Which of 13 crystals that contain antimony has a maximum zone-centre phonon frequency without LO shift of 890 cm⁻¹, within 30 cm⁻¹? We calculate the maximum zone-centre phonon frequency without LO shift one candidate at a time with PBEsol in VASP 6.6.1.

The candidates and their mean nearest-neighbour distances, known from earlier calculations, appear in the table.

```
candidate   structure  mean nearest-neighbour distance (Å)
Au3Sb            Pmm2                                2.877
CsSbP2O8          P-3                                1.706
KZnSb           P-6m2                                2.964
In5SbAs2P2      I-4m2                                2.615
InBSbN            R3m                                1.887
AlSb2As3         P3m1                                2.583
Co2Sb          P4/nmm                                2.478
Ga5SbAs4           Cm                                2.467
Ca3Ag3SbP2        P-6                                2.773
BSbO4        I4_1/amd                                1.579
GaSbN2           P3m1                                2.019
AlGaIn2Sb4         Pm                                2.693
LiSbTe2          R-3m                                2.994
```

The search relies on earlier results for crystals that contain antimony, in which a larger mean nearest-neighbour distance mostly comes with a lower maximum zone-centre phonon frequency without LO shift.

The search begins with AlSb2As3. Its maximum zone-centre phonon frequency without LO shift is 378 cm⁻¹.

The last value lies below the target, so the next candidate needs a smaller mean nearest-neighbour distance. We choose GaSbN2 (2.019 Å), which gives 651 cm⁻¹.

To bring the value up, we take CsSbP2O8, a crystal with a smaller mean nearest-neighbour distance of 1.706 Å. The result is 1222 cm⁻¹.

By linear estimate from the last two results, the target lies near a mean nearest-neighbour distance of 1.888 Å. The closest remaining candidate, InBSbN at 1.887 Å, gives 894 cm⁻¹.

The result identifies this crystal as the one sought, which completes the search.